Which of 10 crystals of space group C2/m that contain oxygen has a band gap of 3.713 eV, within 0.100 eV? Each candidate is calculated in turn. The calculations use PBEsol in Quantum ESPRESSO 7.5. For each candidate, the formation energy is known from previous calculations. The table collects these values.

| candidate | formation energy (eV/atom) |
|---|---|
| Hf2Ta3O10 | -2.874 |
| Ca4RhIrO8 | -2.110 |
| Li2NbBiO6 | -1.874 |
| Mg2ZnCdO4 | -1.951 |
| Sc2Sn2O7 | -2.453 |
| Li2TaNbO6 | -2.662 |
| TaAsO | -1.161 |
| Li2LaAlO4 | -2.512 |
| Sr2ZrHfO6 | -3.443 |
| Li4CdGeO4 | -1.385 |

Earlier results for crystals of space group C2/m that contain oxygen show a trend. Those with a higher formation energy mostly have a smaller band gap. This guides the choice. The rule applies only to crystals of space group C2/m that contain oxygen. A first calculation for Ca4RhIrO8 gives 0.000 eV. The value falls short. A lower formation energy should help. Sr2ZrHfO6 has -3.443 eV/atom and gives 3.812 eV. That is the crystal looked for. No further candidates are needed.